# Determination of the strain along [1-100] under uniaxial stress at which WSiC2 (R3m) attains a specified volume per atom

The strain along [1-100] under uniaxial stress at which the volume per atom of WSiC2 (R3m) reaches 11.44 Å³, within 0.01 Å³, is sought. It is determined by calculations with PET-MAD-S 1.6 in UPET. Runs are limited to the following settings: -0.8, 0, +0.8 and +1.6 %.

A first calculation is made at 0 %, with the result 11.39 Å³. Because stretching a crystal usually gives it more volume, a value that is too low indicates on which side the search should continue. Accordingly, +1.6 % is tried next, and 11.48 Å³ is obtained.

On a straight line through the last two results the target lies near +0.89 %. This is approximated by +0.8 %, which gives 11.44 Å³. The target of 11.44 Å³ is thus reached within the tolerance, and the search ends here.